At what strain along [001] under uniaxial stress does the volume per atom of FeCoB2 (P2_1/m) reach 7.878 Å³, within 0.009 Å³? Calculations with MACE-MPA-0 in MACE 0.3.16 were used to find out. Calculations are available only at the following settings: 0, +1.5, +3 and +4.5 %.

At 0 %, the starting point, the result is 7.760 Å³. The value so far is too low. Since stretching a crystal usually gives it more volume, the next setting to try is +3 %, which gives 7.857 Å³. The change went the right way but too little. Pushing on to +4.5 % gives 7.902 Å³. The search ends without a match. Settings +3 % and +4.5 % sit next to each other and bracket the target of 7.878 Å³, yet both miss it by more than the tolerance. Of the two, +3 % comes closest at 7.857 Å³, and linear interpolation puts the target at roughly +3.7 %.

For reference, here are the runs from this entry in the order in which they were done.

```
strain (%)	volume per atom (Å³)
0	7.760
3	7.857
4.5	7.902
```